Dependence of the lattice parameter c of SiPbTeC (R3m) on pressure

This section finds the pressure giving SiPbTeC (R3m) a lattice parameter c of 25.32 Å, within 0.06 Å, using r2SCAN+rVV10 calculations in VASP. Calculations are available only at 0, 1, 2 and 3 GPa.

A first calculation at 1 GPa gives 24.74 Å. 0 GPa is chosen next. The value so far is too low, and pressure usually shortens the lattice parameters. The run with 0 GPa gives 25.36 Å. The result matches 25.32 Å within the tolerance. The search ends after two runs.